Using r2SCAN+D3(BJ) in the unnamed code, we calculate the elastic constant C11 of 15 crystals that contain cadmium one at a time until one reaches 71.14 GPa, within 9.00 GPa. Earlier calculations provide the mean nearest-neighbour distance for all of the candidates, summarised in the table that follows.

```
candidate,structure,mean nearest-neighbour distance (Å)
Zn3CdSe4,P-43m,2.473
Na6CdI8,Fm-3m,3.110
CdSnP2,I-42d,2.525
CdSe,wurtzite,2.641
CdTe,wurtzite,2.822
Zn2Cd4TeS5,P3m1,2.452
Na6CdBr8,Fm-3m,2.872
CdS,wurtzite,2.531
ZnGaIn3CdO8,R3m,2.055
Zn3CdTe4,P-43m,2.663
Zn3CdS4,P-43m,2.357
CdPSe3,R-3,2.315
TiCd2SiO6,Fm-3m,1.950
Cd3TeS2,I-4m2,2.594
Sc3ZnGaCdO8,R3m,2.032
```

Earlier results give a useful pointer here: among crystals that contain cadmium, those with a larger mean nearest-neighbour distance tend, in most cases, to have a lower elastic constant C11.

The first candidate is CdPSe3, and its elastic constant C11 comes out as 86.06 GPa.

Since the value is too high, we move to a crystal with a larger mean nearest-neighbour distance, namely Zn3CdS4 at 2.357 Å. Its result is 99.13 GPa.

The value for Zn3CdS4 went away from the target rather than toward it. Clearly the mean nearest-neighbour distance is not the whole story, and the search continues. Being above the target, this result leads us to Zn3CdSe4, which has a larger mean nearest-neighbour distance of 2.473 Å. The calculation returns 84.05 GPa.

The last two results, joined by a straight line, point to a mean nearest-neighbour distance of about 2.572 Å. We take Cd3TeS2, whose mean nearest-neighbour distance of 2.594 Å is closest, and obtain 83.15 GPa.

Being above the target, this result leads us to CdSe, which has a larger mean nearest-neighbour distance of 2.641 Å. The calculation returns 73.79 GPa.

Since this result falls within the tolerance, this is the crystal that was sought, found after five runs.